**Tuning the mean nearest-neighbour distance of WPI (single layer) by biaxial strain in its plane**

The question is at which biaxial strain in its plane the mean nearest-neighbour distance of WPI (single layer) reaches 2.562 Å, within 0.001 Å. I answer it with PBE calculations in the unnamed code. My runs are limited to -3, -1.5, 0, +1.5 and +3 %.

The first run, at -1.5 %, gives 2.567 Å. Status: the value is too high. From physics, stretching a crystal usually moves its atoms apart. I therefore ran -3 % next, which returned 2.562 Å. This meets the target: at -3 % the result is 2.562 Å. The search took two runs.